At which strain along [100] under uniaxial stress does the volume per atom of ThFe2Si2 (I4/mmm) come to 15.557 Å³, within 0.010 Å³? I tried to answer this with PET-OMat-S calculations in UPET. I could only run the calculations at -3.6, -2.4, -1.2 and 0 %, so the answer has to come from those settings.

At 0 %, the result is 15.688 Å³. So far the value was too high. It is well established that stretching a crystal usually gives it more volume, so the next setting to try was −2.4 %, and it gave 15.554 Å³. That result lies within the tolerance, so two runs were all it took. Between the runs, an interpolation puts the exact value of 15.557 Å³ at roughly −2.35 %.